The aim is a band gap of 0.898 eV for Al2GaInP4 (P3m1), with a tolerance of 0.020 eV. The required biaxial strain in the (0001) plane is located by a series of PBEsol calculations in VASP 6.6.1. The settings considered here are restricted to -1.5, 0, +1.5 and +3 %.

At −1.5 %, a value of 1.078 eV is obtained. Since the result at the outermost setting already exceeded the target, only settings on one side were left. The calculation was then repeated with +1.5 %, which gave 0.912 eV. The result is therefore sufficiently close to the target of 0.898 eV, and no further runs were needed.